### Crystals that contain beryllium: screening by band gap

Calculations with LDA (VWN) in FLEUR are used to identify, among 9 crystals that contain beryllium, a crystal with a band gap of 2.6 eV, within 0.1 eV. Candidates are taken one at a time. The structures used here had been relaxed previously with a separate method, PBE. For each candidate, the mean atomic mass is known in advance. The values are:

```
candidate,mean atomic mass (u)
ZnBe3O4 (Amm2),20
BeSe (zinc blende),44
BeO (zinc blende),13
TiBeCdPb2 (P4/nmm),117
HfBe5 (P6/mmm),37
BeS (zinc blende),21
BeTe (zinc blende),68
CaTiBePb2 (P4/nmm),102
ZnBeO2 (I-42d),27
```

Earlier results for crystals that contain beryllium show that a higher mean atomic mass mostly goes with a smaller band gap. This tendency guided the choice of candidates.

Starting with BeTe, the calculated value is 1.9 eV.

Since the result is too low, BeSe is chosen next for its lower mean atomic mass of 44 u. Its calculated value is 2.5 eV.

This crystal is therefore the one sought.